The question is at which pressure the band gap of AlBN2 (P-6m2) reaches 1.934 eV, within 0.020 eV. Calculations with rVV10 in Quantum ESPRESSO 7.5 answer it. Calculations are available only at 0, 2, 4 and 6 GPa.

At 2 GPa, the first run yields 2.175 eV.

This is too high, and a single run does not show which way to go, so a second run is made at 6 GPa. It gives 1.941 eV. The search thus ends after two runs, the target of 1.934 eV being met within the tolerance.